We seek, among 10 crystals with the rock-salt structure, a crystal with a density of states near the Fermi level of 0.536 states/eV per atom to within 0.030 states/eV per atom. Each candidate is calculated in turn with PBE+D3(BJ), using CP2K. The table below gives the mean nearest-neighbour distance of every candidate, taken from earlier calculations.

\begin{tabular}{lr}
\hline
candidate & mean nearest-neighbour distance (Å) \\
\hline
LuTe & 2.99 \\
SnC & 2.41 \\
InP & 2.74 \\
SnSb & 3.07 \\
CuTe & 2.73 \\
SnP & 2.78 \\
CaSi & 2.99 \\
NaSb & 3.07 \\
LuS & 2.66 \\
ZnSe & 2.65 \\
\hline
\end{tabular}

In earlier results for crystals with the rock-salt structure, the mean nearest-neighbour distance and the density of states near the Fermi level have mostly risen together, so that a larger mean nearest-neighbour distance points to a higher density of states near the Fermi level. This serves as a guide for the search.

1. We begin with CuTe, for which the calculation gives 0.504 states/eV per atom.
2. As the last result is too low, we move to InP, whose mean nearest-neighbour distance is larger at 2.74 Å, and obtain 0.528 states/eV per atom.

The value lies within the tolerance, so this is the crystal the search was meant to find.